Question: at which biaxial strain in the (11-20) plane does the Fermi velocity of Al2Cu (CdI2 type) reach 10.515 ×10⁵ m/s, within 0.020 ×10⁵ m/s? Answered by calculations with LDA in Quantum ESPRESSO. Structures: relaxed with PBEsol before these calculations. Only the following settings are open for runs: 0, +1.5, +3 and +4.5 %.

Run 1, at 0 %, gives 10.180 ×10⁵ m/s. The starting setting was the end of the available range, and its value was too low. The search can move in one direction only. Next: +1.5 %, giving 10.308 ×10⁵ m/s.

Straight-line estimate: +3.9 %. Next run at the nearest available setting, +4.5 %. Result 10.518 ×10⁵ m/s. That meets the target 10.515 ×10⁵ m/s within tolerance. Search stopped after three runs.